One candidate at a time, calculations with PBEsol in Quantum ESPRESSO determine the band gap until one of 10 films with (100) faces gives 2.8 eV within 0.1 eV. The table below lists the mean nearest-neighbour distance for each candidate, taken from earlier calculations.

```
candidate	crystal structure	film	mean nearest-neighbour distance (Å)
ScAlO3(100)	C2/m	6.2 Å	1.83
TiGe2(100)	Fddd	3.7 Å	2.52
NiPtMo(100)	Imm2	5.4 Å	2.49
YCrO3(100)	Pnma	5.5 Å	1.95
Zn4CdSe5(100)	I-4m2	8.1 Å	2.42
ZrCo2Si2(100)	I4/mmm	5.6 Å	2.31
Nb4N3(100)	I4/mmm	10.9 Å	2.11
GeSnO4(100)	P-42_1m	6.9 Å	1.89
ZrHfTi4N6(100)	C2/m	9.2 Å	2.08
Al2GaN3(100)	Cmc2_1	14.1 Å	1.87
```

In earlier results for films with (100) faces, the band gap is mostly smaller when the mean nearest-neighbour distance is larger. The candidates are chosen with this in mind.

1. The first candidate is ZrHfTi4N6(100). Its band gap is 0.0 eV.
2. The result falls short of the target. The search moves to a smaller mean nearest-neighbour distance and takes ScAlO3(100) (1.83 Å), which gives 4.5 eV.
3. The result exceeds the target. The search moves to a larger mean nearest-neighbour distance and takes YCrO3(100) (1.95 Å), which gives 0.4 eV.
4. A straight line through the last two results puts the target at a mean nearest-neighbour distance of about 1.88 Å. Among the remaining candidates, Al2GaN3(100) comes nearest (1.87 Å) and gives 2.8 eV.

The search ends here, after four runs, with this crystal as the answer.